Which of 10 crystals that contain aluminium has an effective electron mass of 0.25 mₑ, to within 0.01 mₑ? To answer this, the effective electron mass is calculated for one candidate at a time, with PBEsol in the unnamed code.

Each candidate's band gap, known from earlier work of this kind, is given in the table that follows.

```
candidate     structure  band gap (eV)
AlGaIn2As2P2       Fmm2          0.679
AlInSO2              P1          1.241
AlIn5As2P4           Cm          0.601
Zn2AlAuTe4        I-42m          0.740
Al5InP6            P31m          1.748
AlGaIn2Cd2O8        R3m          0.847
RbKAl2Br8          Cmmm          2.228
Al2Cu2SeS3           C2          1.490
AlIn2BN4             Cm          0.666
AlGa3InBP6           P1          1.082
```

Within crystals that contain aluminium, earlier calculations suggest that a larger band gap usually comes with a larger effective electron mass. That tendency guides which candidate is tried next.

Starting with AlGaIn2Cd2O8, we obtain an effective electron mass of 0.18 mₑ. The result is below the target. We therefore move to a larger band gap and take AlInSO2 (1.241 eV), which gives 0.25 mₑ. This crystal meets the requirement, and the search is complete.